## Setting strain along [100] under uniaxial stress so that BaCrSb2 (I4/mmm) has the wanted volume per atom

This search concerns BaCrSb2 (I4/mmm): which strain along [100] under uniaxial stress gives a volume per atom of 31.418 Å³, within 0.030 Å³? Each run is a MACE-MPA-0 calculation in MACE. Only the settings -1.2, 0, +1.2 and +2.4 % are available, so the search is limited to these values.

Run one is at +1.2 %. It gives 31.227 Å³.

The current value is too low. From physics, stretching a crystal usually gives it more volume. That points us to +2.4 %, and the run gives 31.409 Å³. The result matches the target within the tolerance, so we stop here.